The goal is a minimum direct gap of 0.592 eV, within 0.100 eV, among 13 crystals that contain indium. The candidates are calculated one by one with r2SCAN+D3(BJ) in the unnamed code.

For each candidate, the volume per atom is known from earlier work, and the table below summarises it.

```
candidate      structure  volume per atom (Å³)
YInO3                R32                  13.6
In4Se3S             P3m1                  28.9
Hf2InPt2Sb         I-42d                  21.1
InAgSe2            I-42d                  27.6
AlGa2In3P6          P31m                  22.7
AlIn3Se4              P1                  26.5
BaInIO2             Cmcm                  25.4
InAs         zinc blende                  28.1
Al3GaIn4O12           R3                  10.3
YScInN3             P3m1                  12.7
GaInCdO4             R3m                  12.6
InAlN2             P-4m2                  12.7
InTe            P6_3/mmc                  36.1
```

The choice is guided by a pattern seen in earlier results for crystals that contain indium: a larger volume per atom mostly comes with a smaller minimum direct gap.

The first candidate is InAs, and its minimum direct gap comes out as 0.163 eV. Below target. A candidate with a smaller volume per atom is taken: BaInIO2, volume per atom = 25.4 Å³, giving 2.929 eV. A straight line through the last two results puts the target at a volume per atom of about 27.7 Å³. Of the remaining candidates, InAgSe2 comes nearest with 27.6 Å³, and it gives 0.412 eV. The linear estimate from the last two results is a volume per atom of about 27.4 Å³, so we take AlIn3Se4, whose volume per atom of 26.5 Å³ is nearest among those left. It gives 1.901 eV. The search ends here without a match. Going by the results so far and the rule that guided the search, the crystal we are after should have a volume per atom between 26.5 Å³ and 27.6 Å³, but none of the candidates we have not yet tried falls in that range. The closest result came from InAgSe2, at 0.412 eV.